**Matching a required minimum direct gap within a set of crystals that contain barium**

Our goal is a crystal with a minimum direct gap of 3.747 eV, allowing 0.100 eV either way. There are 13 crystals that contain barium to choose from, and each calculation, done with HSE06@PBE in GPAW 26.7.0, covers one of them. All crystal structures were first relaxed with LDA, and the calculations were then done on those structures. We already know the mean atomic mass of every candidate, as listed below.

<table>
<tr><th>candidate</th><th>structure</th><th>mean atomic mass (u)</th></tr>
<tr><td>Ba3W2O9</td><td>R-3c</td><td>66</td></tr>
<tr><td>BaZr2PbO6</td><td>Pmm2</td><td>62</td></tr>
<tr><td>BaSnS2</td><td>P2_1/c</td><td>80</td></tr>
<tr><td>Ba3CaO8</td><td>R-3</td><td>48</td></tr>
<tr><td>BaCaPt3O8</td><td>R3m</td><td>69</td></tr>
<tr><td>BaZr2PbO6</td><td>Amm2</td><td>62</td></tr>
<tr><td>Ba2PCl</td><td>R-3m</td><td>85</td></tr>
<tr><td>BaSrHf2O6</td><td>Amm2</td><td>68</td></tr>
<tr><td>BaCaCl2F2</td><td>P4mm</td><td>48</td></tr>
<tr><td>BaZr2PbO6</td><td>Cm</td><td>62</td></tr>
<tr><td>Ba2TaBiO6</td><td>I4/m</td><td>76</td></tr>
<tr><td>BaZr2PbO6</td><td>Cmmm</td><td>62</td></tr>
<tr><td>Ba4Zr3HfO12</td><td>Im-3m</td><td>60</td></tr>
</table>

To choose the next candidate, we use a trend from earlier results for crystals that contain barium: where the mean atomic mass is higher, the minimum direct gap is mostly smaller.

First up is BaSrHf2O6, with a result of 5.730 eV.

Too high a result points to a higher mean atomic mass, and Ba2PCl, at 85 u, is calculated next, yielding 1.698 eV.

A linear estimate from the last two results suggests a mean atomic mass of roughly 76 u. We take Ba2TaBiO6, whose mean atomic mass of 76 u is nearest, and get 3.810 eV.

That matches the target of 3.747 eV, so the search ends with this crystal.